## In-plane stress of TiCo2Ni (P4/mmm) as a function of biaxial strain in the (100) plane

The biaxial strain in the (100) plane at which the in-plane stress of TiCo2Ni (P4/mmm) equals 2.2 GPa, to within 0.5 GPa, is found by calculations in GPAW with PBEsol. Admissible settings: -1.6, -0.8, +0.8 and +1.6 %. No intermediate values can be computed.

First run: +1.6 %, result 4.2 GPa. With the value too high, the next setting is chosen on the side indicated by physics: more stretching needs more tensile stress. This gives -0.8 %, with the result -2.3 GPa. From the last two runs, a straight line puts the target near +0.86 %. Taking the closest setting, +0.8 %, gives 2.2 GPa. This meets the target 2.2 GPa within the tolerance. The search ends, having taken three runs.